There are 13 crystals that contain vanadium to choose from. We want a formation energy of −2.55 eV/atom, with a tolerance of 0.10 eV/atom. GPAW computes one candidate at a time with PBEsol. The table below lists the known mean atomic mass of each candidate.

```
candidate	structure	mean atomic mass (u)
V3Si	Pm-3n	45
VWSi2Ge2	Amm2	73
TaVSb2O10	Amm2	45
VCo4Ni5	P4/mmm	58
Zr2Ti2VN5	Imm2	40
VInO4	I4_1/a	38
YVB4	Pmmm	31
LaVPb2O6	Pmm2	70
KVTeO	Pmm2	58
MgVF5	C2/c	24
TaV4WC6	P-6	53
ZrV2IrSi4	Pm	62
Ta6VSiC4	P-6m2	101
```

The choice rests on earlier results for crystals that contain vanadium. There, a higher mean atomic mass mostly comes with a higher formation energy. V3Si is calculated first. Its formation energy is −0.51 eV/atom. The value is too high. We choose MgVF5, whose mean atomic mass is lower, at 24 u. It returns −3.06 eV/atom. A straight line through the last two results puts the target at a mean atomic mass of about 28 u. Among those left, YVB4 comes nearest, at 31 u. It gives −0.62 eV/atom. Final step: no candidate qualifies. The results so far call for a mean atomic mass between 24 u and 31 u. The search rule points to the same range. None of the candidates not yet tried lies there. Of all three runs, the closest result was −3.06 eV/atom, for MgVF5.